For CuBC4N4 (P-43m), we search for the biaxial strain in the (111) plane that brings the strain normal to the plane to -3.9 %, within 0.4 %. Each run uses r2SCAN+D3(BJ) in the unnamed plane-wave code. The available runs use -2.4, -1.2, +1.2 and +2.4 %, and nothing lies in between.

The first run, at -2.4 %, gives 3.6 %. The current result is too high. Since a crystal that is stretched in a plane usually gets thinner across it, the next run moves to -1.2 %, which gives 1.8 %. A linear estimate from the last two runs puts the target near +2.6 %. We run the nearest available setting, +2.4 %, and obtain -3.7 %. With this value inside the tolerance, no further run is needed.